## Worked example: which of the crystals that contain fluorine has the wanted mean nearest-neighbour distance

Problem: which of 12 crystals that contain fluorine has a mean nearest-neighbour distance of 2.9224 Å, within 0.0300 Å? We calculate the mean nearest-neighbour distance one candidate at a time, with PBE in the unnamed code. The table below gives the known mean atomic mass of every candidate.

| candidate | structure | mean atomic mass (u) |
|---|---|---|
| BaBrF | P4/nmm | 78.7 |
| Cs2NaMoF6 | Fm-3m | 49.9 |
| CsCdF3 | cubic perovskite | 60.5 |
| SrMnF4 | I4/mcm | 36.4 |
| Cs2RbF3 | I4/mmm | 68.0 |
| Cs6TeSF2 | Fm-3m | 99.5 |
| ZnF2 | rutile | 34.5 |
| CsLiCoF4 | P4/mmm | 39.3 |
| NaHF2 | R-3m | 15.5 |
| Cs2CdMoF6 | Fm-3m | 58.8 |
| BaCaCl2F2 | Imma | 47.7 |
| CaClF | P4/nmm | 31.5 |

Earlier results give us a guide for crystals that contain fluorine. The mean atomic mass and the mean nearest-neighbour distance mostly rise together in them. So a higher mean atomic mass points to a larger mean nearest-neighbour distance.

Step 1: calculate Cs6TeSF2. The result is 3.1540 Å. The result exceeds the target. The next candidate should have a lower mean atomic mass. We take BaBrF, whose mean atomic mass is 78.7 u, and obtain 2.9408 Å. The tolerance is met. We have found the crystal after two runs.